# Searching crystals that contain silicon for a given minimum direct gap

Here is the search for a minimum direct gap of 3.8 eV, within 0.2 eV, among 9 crystals that contain silicon. Each candidate was calculated in turn with r2SCAN in VASP 6.6.1.

I have listed the formation energy for every candidate below, as known from earlier calculations.

```
candidate   structure  formation energy (eV/atom)
SiGeSn4N8          Pm                       -0.07
SiGe             C2/m                        0.01
Zr3Si3N8         P31c                       -1.37
ZrHfSi2O8        P422                       -3.36
Li2SiO3        Cmc2_1                       -2.78
TiCd2SiO6       Fm-3m                       -2.29
Ga2CdSiAs4      I-42m                       -0.32
Hf2SiGeO8        C2/m                       -3.01
CsAlSiO4         P6_3                       -3.06
```

To choose, I relied on what earlier results show for crystals that contain silicon: where the formation energy is higher, the minimum direct gap is mostly smaller.

1. I started with Zr3Si3N8, which gave 2.6 eV.
2. With the result too low, TiCd2SiO6 came next because of its lower formation energy (-2.29 eV/atom). It gave 1.2 eV.
3. The result for TiCd2SiO6 moved away from the target, against the rule of thumb, so the formation energy is clearly not all that counts. To bring the value up, I chose ZrHfSi2O8, with a lower formation energy of -3.36 eV/atom, and it gave 3.9 eV.

The target is met by ZrHfSi2O8, with 3.9 eV, and the search needed three runs.